The goal is a density of 7.238 g/cm³, within 0.006 g/cm³, for Ba2HfTiO6 (P4/mmm), and the setting we vary is the strain along [110] under uniaxial stress. All runs use PET-OMat-S+D3(BJ) in UPET. Because runs can only be done at -3, -2, -1 and 0 %, the question has to be settled at one of these settings.

The first run, at −2 %, gives 7.278 g/cm³.

Our current value is too high. Physics points the way here: stretching a crystal usually lowers its density. Following that, we moved to −1 % and obtained 7.241 g/cm³. This lies within the tolerance of the target, so the search ends here, after two runs.